**GeSnSe2 (Pmn2_1): minimum direct gap against biaxial strain in the (010) plane**

Exercise: at which biaxial strain in the (010) plane does the minimum direct gap of GeSnSe2 (Pmn2_1) reach 1.034 eV, within 0.007 eV? We answer this with SCAN calculations in GPAW. Before the calculations, each structure was relaxed using rev-vdW-DF2. Consider only -0.8, 0, +0.8 and +1.6 %, since runs at any other setting are not possible here.

At +0.8 %, the calculation yields 0.983 eV. Too low. To learn which way to move, a second run follows at -0.8 %, giving 0.899 eV.

A linear estimate based on the last two runs gives about +1.77 %. At +1.6 %, the nearest available setting, the result is 1.032 eV. This meets the target of 1.034 eV within the tolerance. The search ends after three runs.